### Adjusting the biaxial strain in the (0001) plane to set the density of states near the Fermi level of CoCuPt (P3m1)

For CoCuPt (P3m1), the question is which biaxial strain in the (0001) plane brings the density of states near the Fermi level to 1.09 states/eV per atom, within 0.01 states/eV per atom. Runs with PBE in VASP settle it. Calculations are available only at the following settings: 0, +1.5, +3 and +4.5 %.

The search starts at 0 %, where the calculation gives 0.98 states/eV per atom.

A value that is too low at the very edge of the range leaves only one side to search. Of the settings on that side, +3 % comes next. It gives 1.09 states/eV per atom. With this result inside the tolerance, the search is complete. It took two runs.